# Search among crystals of space group Cmmm for a given Young's modulus

Task: among 15 crystals of space group Cmmm, find one with a Young's modulus of 184.69 GPa, within 10.00 GPa. Method: PET-MAD-S 1.6. Program: UPET. One candidate per run. Table: mean nearest-neighbour distance for each candidate, from earlier calculations.

```
candidate	mean nearest-neighbour distance (Å)
W2MoS9	2.3269
AgMo	2.6363
Ti2Nb2CN3	2.1448
Nb2WMo	2.7870
Sr4RuMoO8	2.1105
Rb2YTe2F	2.8668
Al7Ag	2.8200
TiTa5C6	2.2014
HfGeO4	1.9267
Zr2TiNbN4	2.2103
NbWO4	1.9871
W2MoS3O6	2.0089
MgZnF4	1.9934
InSbS2O2	2.1946
NbInS2O2	2.1606
```

The choice uses a trend seen before in crystals of space group Cmmm. Crystals of this kind with a larger mean nearest-neighbour distance mostly have a lower Young's modulus. First candidate: Nb2WMo. Its Young's modulus comes out at 168.41 GPa. The last result is too low, so the search moves to a smaller mean nearest-neighbour distance. AgMo (2.6363 Å) gives 120.59 GPa. The result for AgMo moved away from the target. This goes against the rule of thumb. So the mean nearest-neighbour distance is not all that counts. The search goes on. Since the result lies below the target, the next candidate should have a smaller mean nearest-neighbour distance. The crystal W2MoS9, with 2.3269 Å, gives 97.55 GPa. The result of W2MoS9 contradicts the rule of thumb. It lies further from the target. The mean nearest-neighbour distance is not the only factor. The search goes on. As the result is too low, Sr4RuMoO8 is taken next, its mean nearest-neighbour distance of 2.1105 Å being smaller. The calculation gives 190.26 GPa. This crystal meets the target. The search is complete.